## Search for the share of In replaced by Zr that yields a specified lattice parameter a in In4CN3 (Pm-3m)

The share of In replaced by Zr at which the lattice parameter a of In4CN3 (Pm-3m) reaches 4.7393 Å, within 0.0040 Å, is determined from calculations with PET-OMat-S in UPET. The set of settings for which runs are possible is limited to 0, 25, 75 and 100 %.

Starting at 100 %, the calculation yields 4.6237 Å.

With the first run placed at the extreme setting and its value too low, all remaining candidates lay on one side. Of these, 75 % was calculated next and yielded 4.6517 Å.

The previous step went in the right direction but not far enough. The next calculation is therefore performed further on, at 0 %, and gives 4.7390 Å.

This is within the tolerance of the target, 4.7393 Å, and the search was ended after three runs.

The calculations discussed in this section are collected below, listed in the order in which they were made.

| share replaced (%) | a (Å) |
|---|---|
| 100 | 4.6237 |
| 75 | 4.6517 |
| 0 | 4.7390 |